Selecting from films with (0001) faces that contain iridium by work function

Which of 12 films with (0001) faces that contain iridium has a work function of 5.51 eV, within 0.03 eV? We calculate the work function for one candidate at a time, with PBE in VASP.

Earlier calculations give the mean nearest-neighbour distance of each candidate. The table lists them.

| candidate | crystal structure | film | mean nearest-neighbour distance (Å) |
|---|---|---|---|
| NiRhIr(0001) | – | 13 Å, Rh at the surface | 2.57 |
| Mn3Ir(0001) | – | 8 Å, Mn at the surface | 2.38 |
| ZnIr2Si2(0001) | P-3m1 | 5.5 Å | 2.43 |
| Mg3Mn3Ir2(0001) | – | 8 Å, Mg at the surface | 2.46 |
| NiIr2(0001) | CdI2 type | 19.2 Å | 2.58 |
| Co3Ir(0001) | P6_3/mmc | 8.2 Å | 2.48 |
| Co2Ir(0001) | – | 12 Å, Ir at the surface | 2.47 |
| Ir2Ru(0001) | CdI2 type | 6.7 Å | 2.65 |
| Mn3Al3Ir2(0001) | – | 8 Å, Al at the surface | 2.48 |
| NiPdIr(0001) | – | 13 Å, Pd at the surface | 2.59 |
| PtRhIr(0001) | – | 14 Å, Ir at the surface | 2.69 |
| Co5Ir2(0001) | – | 14 Å, Ir at the surface | 2.48 |

Earlier results for films with (0001) faces that contain iridium show that those with a larger mean nearest-neighbour distance mostly have a larger work function. We use this to guide the choice.

The first candidate is NiPdIr(0001). Its work function comes out as 5.11 eV. Below the target. Next comes PtRhIr(0001), with a larger mean nearest-neighbour distance of 2.69 Å. It gives 5.51 eV. This crystal meets the target. No further calculation is needed.